This entry searches 15 crystals that contain lithium for a band gap of 3.06 eV, within 0.30 eV. Each candidate is calculated in turn with HSE06 in VASP. LDA was used for the preceding structure relaxation. The table below gives the known mean atomic mass of every candidate.

| candidate | structure | mean atomic mass (u) |
|---|---|---|
| LiLaTi2O6 | Pmm2 | 34 |
| Li3PSeS3 | Cm | 28 |
| Li5InTeN2 | P4/mmm | 34 |
| Li2CuBi | Heusler | 72 |
| LiZnN | half-Heusler | 29 |
| Li3PSe4 | I-42m | 46 |
| Li5Br2Cl3 | R-3m | 30 |
| Li2AgBi | Heusler | 83 |
| K2Li8TaNbO10 | P1 | 26 |
| Li2HfO3 | C2/m | 40 |
| Li2Se | antifluorite | 31 |
| LiBS2 | P3m1 | 20 |
| Li3PSe3S | Cm | 40 |
| Li3PS4 | I-42m | 23 |
| LiBTe2 | P3m1 | 68 |

Earlier results for crystals that contain lithium show that a higher mean atomic mass mostly goes with a smaller band gap. This guides the choice of candidates.

The first run is for K2Li8TaNbO10. Its band gap is 5.73 eV.

The result is above the target. The next candidate should have a higher mean atomic mass. Li3PSe4, at 46 u, gives 2.89 eV.

The search ends with this crystal, after two runs. Its result is within the tolerance.